**Screening the band gap of crystals that contain cadmium**

To find a crystal with a band gap of 1.57 eV within 0.04 eV among 12 crystals that contain cadmium, candidates are calculated one after another with HSE06@PBE in GPAW 26.7.0. Before these calculations, the geometries were relaxed with r2SCAN.

Known values of mean atomic mass for the candidates are as follows.

```
candidate	mean atomic mass (u)
Cs2CdPbBr3Cl3 (Pmmm)	93.1
MgZnCd3Te4Se (C222)	101.6
Cd6Te5S (P-4m2)	112.0
CdZnS2 (Cm)	60.5
In2CdTe4 (Ama2)	121.8
CaCd2As2 (P-3m1)	82.9
Zn2Cd2Te2SeS (Pmm2)	90.2
MgCd2Te2Se (P3m1)	97.2
Zn6Cd6Te2SeS9 (P31m)	70.4
Zn2CdHgTe2Se2 (Cmm2)	107.1
MgZnCd2Se4 (Amm2)	78.8
MgZnCd2Se4 (Imm2)	78.8
```

The choice is guided by earlier results for crystals that contain cadmium: in these, a higher mean atomic mass mostly comes with a smaller band gap.

The search opens with Zn2CdHgTe2Se2, at 0.91 eV. A value that is too low calls for a lower mean atomic mass, so CaCd2As2, whose mean atomic mass is 82.9 u, is calculated next, giving 0.89 eV. With CaCd2As2, the result moved the wrong way, a sign that the mean atomic mass does not determine everything. The search proceeds nonetheless. Since the result falls short of the target, the next choice is CdZnS2, whose mean atomic mass of 60.5 u is lower. It yields 2.56 eV. Joining the last two points by a straight line gives about 73.8 u as the mean atomic mass for the target. Among those left, Zn6Cd6Te2SeS9 at 70.4 u is nearest, with a result of 1.55 eV. This is the crystal that matches 1.57 eV, found after four runs.